Selection among films with (010) faces that contain tin by surface energy

The task is to find, among 12 films with (010) faces that contain tin, one with a surface energy within 0.03 J/m² of 0.33 J/m². Each candidate requires a separate MACE-MPA-0 calculation in MACE 0.3.16. For each candidate, the mean nearest-neighbour distance is available from earlier calculations. The values are these:

```
candidate        crystal structure    film  mean nearest-neighbour distance (Å)
Cu2SnS3(010)                    Cc   5.7 Å                                2.287
GeSn2Pb3(010)                 Imm2  20.9 Å                                2.816
ZnAg2SnO4(010)                C2/m   4.8 Å                                2.017
CdAuSn8(010)                  C222   5.9 Å                                2.889
MgSn2O3(010)                P2_1/m   4.0 Å                                2.095
CdSn2Te2Se(010)             P2_1/m   4.4 Å                                2.829
TiSnO4(010)                   Cmmm  10.1 Å                                1.989
SnPbTe2(010)                  C2/m  11.5 Å                                3.114
AuPdSn8(010)                  C222  11.7 Å                                2.817
SrCaSn(010)                   Pnma   5.1 Å                                3.224
Sn3Te2(010)                 P2_1/m   4.0 Å                                2.951
GeSnN2(010)                   Ima2   3.9 Å                                1.883
```

In earlier results for films with (010) faces that contain tin, the surface energy mostly falls as the mean nearest-neighbour distance rises: a larger mean nearest-neighbour distance goes with a lower surface energy. The candidates are chosen accordingly.

ZnAg2SnO4(010) is calculated first. Its surface energy is 0.83 J/m². Too high. Next: Sn3Te2(010), with a larger mean nearest-neighbour distance (2.951 Å). Result: 0.14 J/m². A linear estimate gives about 2.694 Å for the mean nearest-neighbour distance required. Among the candidates not yet calculated, GeSn2Pb3(010) is closest at 2.816 Å. Its result is 0.39 J/m². A straight line through the last two results puts the target at a mean nearest-neighbour distance of about 2.848 Å. Of the crystals left, CdSn2Te2Se(010) comes nearest, with 2.829 Å, and gives 0.08 J/m². The result falls short of the target. The next candidate has a smaller mean nearest-neighbour distance: AuPdSn8(010) (2.817 Å), giving 0.35 J/m². The tolerance is met, and this crystal is the one looked for. The search took five runs.